# Determination of the strain along [110] under uniaxial stress at which Na2Te (antifluorite) attains a prescribed transverse strain

The following question is considered: at which strain along [110] under uniaxial stress is a transverse strain of -0.396 % obtained for Na2Te (antifluorite), within 0.030 %? It is answered by calculations with SCAN in VASP 6.6.1. The settings open to calculation are restricted to -1.6, -0.8, +0.8 and +1.6 %.

The first run, at -1.6 %, gives 0.179 %.

The value obtained so far is too high. Since a crystal that is stretched in one direction usually shrinks across it, the next run is made at -0.8 %, which gives 0.157 %.

The last step went in the right direction but not far enough, so the next run is made at +0.8 %. It gives -0.209 %.

A linear estimate from the last two runs places the target at about +1.62 %. The run is therefore made at +1.6 %, the nearest available setting, and yields -0.403 %.

The tolerance is thereby met, and no further runs are needed.

The complete set of runs discussed above is given in the table that follows, arranged in the order of execution.

```
strain (%),transverse strain (%)
-1.6,0.179
-0.8,0.157
0.8,-0.209
1.6,-0.403
```